We are looking for a crystal among 9 crystals of space group Fd-3m with a formation energy of -0.5594 eV/atom, give or take 0.0300 eV/atom. Each candidate is calculated in turn with r2SCAN+SOC in the unnamed plane-wave code. Earlier calculations give the mean nearest-neighbour distance for each candidate:

<table>
<tr><th>candidate</th><th>mean nearest-neighbour distance (Å)</th></tr>
<tr><td>Ti2C</td><td>2.10</td></tr>
<tr><td>Zr2C</td><td>2.30</td></tr>
<tr><td>Ta2C</td><td>2.18</td></tr>
<tr><td>Sc2C</td><td>2.29</td></tr>
<tr><td>NaIn</td><td>3.17</td></tr>
<tr><td>TaW</td><td>2.79</td></tr>
<tr><td>VW</td><td>2.67</td></tr>
<tr><td>TiW</td><td>2.75</td></tr>
<tr><td>WMo</td><td>2.74</td></tr>
</table>

The choice is guided by a trend seen in earlier results for crystals of space group Fd-3m: the ones with a larger mean nearest-neighbour distance mostly have a higher formation energy.

First up is TiW, with a formation energy of -0.0081 eV/atom. To bring the value down, we choose a crystal with a smaller mean nearest-neighbour distance, namely Ta2C (2.18 Å). The result is -0.5629 eV/atom. This is close enough to the target of -0.5594 eV/atom, so the search ends with this crystal after two runs.